**Tuning the minimum direct gap of Al2GaAs3 (P3m1) by biaxial strain in the (0001) plane**

At what biaxial strain in the (0001) plane is the minimum direct gap of Al2GaAs3 (P3m1) equal to 0.820 eV, within 0.030 eV? We answer with PBEsol runs in VASP. We may compute the crystal at -2.4, -1.2, 0, +1.2 and +2.4 % and at no other setting.

The first run, at 0 %, gives 1.057 eV. The value is above the target, but one point gives no direction. A second run at +1.2 % gives 0.819 eV. This matches 0.820 eV within the tolerance, which ends the search. To hit 0.820 eV exactly, interpolation between the runs suggests about +1.19 %.